The task is to find the pressure at which the elastic constant C12 of BAs (zinc blende) reaches 105.8 GPa, to within 2.0 GPa. Calculations with PBEsol in Quantum ESPRESSO 7.5 are used to answer it. For this study, calculations are possible at 0, 3, 6, 9 and 12 GPa and at no other setting.

A first calculation at 0 GPa yields 72.9 GPa. The initial run was made at a limit of the range, and its value is below the target. With only one side left to explore, the next run is 3 GPa. The result is 83.9 GPa. Drawing a straight line through the two most recent results puts the target near 9.0 GPa. At 9 GPa, the closest available setting, the result is 105.5 GPa. The value falls within tolerance, which concludes the search after three runs.